For BaZrO3 (cubic perovskite), the strain along [001] under uniaxial stress is to be found at which the transverse strain equals -0.433 % to within 0.040 %. The question is answered by calculations with optB88-vdW, using CP2K. No settings other than -2, -1, +1 and +2 % were considered in the calculations.

The value obtained in the first run, at +1 %, is -0.208 %.
The next run used +2 %, which gave -0.408 %. This setting was chosen on the side indicated by physics, since a crystal that is stretched in one direction usually shrinks across it and the preceding value was too high.
The deviation from the target is within the tolerance. The search was therefore closed.